Searching crystals with the wurtzite structure for a wanted density

We search 13 crystals with the wurtzite structure for a density of 6.04 g/cm³, within 0.20 g/cm³. Each candidate needs its own calculation. These use LDA in GPAW.

For all candidates, the mean atomic mass is known in advance. It is listed below.

```
candidate  mean atomic mass (u)
CdO                          64
SiC                          20
ZrAs                         83
LiF                          13
HgTe                        164
ZnSe                         72
InAs                         95
SiGe                         50
CdS                          72
AlAs                         51
SnC                          65
AlSb                         74
BP                           21
```

The choice is guided by earlier results for crystals with the wurtzite structure. In those, the mean atomic mass and the density mostly increase together. A higher mean atomic mass therefore points to a higher density.

We start with SiC. The result is 3.26 g/cm³.

Too low. We move to a higher mean atomic mass and choose ZrAs (83 u). The result is 5.47 g/cm³.

Draw a straight line through the last two points. It meets the target at a mean atomic mass of about 99 u. We take InAs, with 95 u, which gives 5.79 g/cm³.

This is too low. So we pick a crystal with a higher mean atomic mass: HgTe, with 164 u. It gives 8.21 g/cm³.

The search ends here without a match. Based on the results so far and the rule that guided the search, the wanted crystal should have a mean atomic mass between 95 u and 164 u. None of the untried candidates has a mean atomic mass in that range. The closest result was that of InAs, with 5.79 g/cm³. The search took four runs in total.